Using PBE in GPAW, I searched for the biaxial strain in the (0001) plane at which Si6Ge5C (P3m1) has a volume per atom of 20.67 Å³, with a tolerance of 0.04 Å³. In practice, runs were possible at the following settings and no others: -0.8, 0, +0.8 and +1.6 %.

I started at 0 %, which gives 20.15 Å³.

It is known that stretching a crystal usually gives it more volume. As the result up to this point was too low, this pointed towards +0.8 %, which gave 20.41 Å³.

A straight line through the last two runs reaches the target at about +1.60 %. The nearest available setting is +1.6 %, which gives 20.68 Å³.

Since this is within the tolerance, the search stopped at this point, having taken three runs.

A summary of each run, in the sequence in which they were made, is given in the table below.

| strain (%) | volume per atom (Å³) |
|---|---|
| 0 | 20.15 |
| 0.8 | 20.41 |
| 1.6 | 20.68 |